Task: find which of 14 crystals of space group P3m1 has a minimum optical phonon frequency of 79.83 cm⁻¹, within 6.00 cm⁻¹. The minimum optical phonon frequency is calculated for one candidate at a time with LDA in GPAW. Each candidate's volume per atom, as obtained in earlier calculations, is given here.

```
candidate,volume per atom (Å³)
CdSnTeSe,31.39
AlGaInAs3,23.91
HfSiC2,12.72
ScAlInN3,10.39
AlGaBAs3,19.30
LiInSe2,24.64
TiSiC2,11.24
Cd3Te2Se,30.65
AlInAs2,24.67
Si3Ge,20.30
Hg4SeS3,25.51
Ge7Sn,23.60
ZrSiC2,12.83
MgHg2Te3,32.89
```

For crystals of space group P3m1, the minimum optical phonon frequency is mostly lower where the volume per atom is larger, according to earlier results. The next candidate is chosen on this basis. ZrSiC2 comes first and gives 171.32 cm⁻¹. Too high. A candidate with a larger volume per atom is next, AlGaInAs3 (23.91 Å³), which gives 44.56 cm⁻¹. The last two results give a linear estimate of about 20.83 Å³ for the volume per atom, so Si3Ge, at 20.30 Å³, is next. It gives 81.57 cm⁻¹. With this crystal the target 79.83 cm⁻¹ is met, and the search ends after three runs.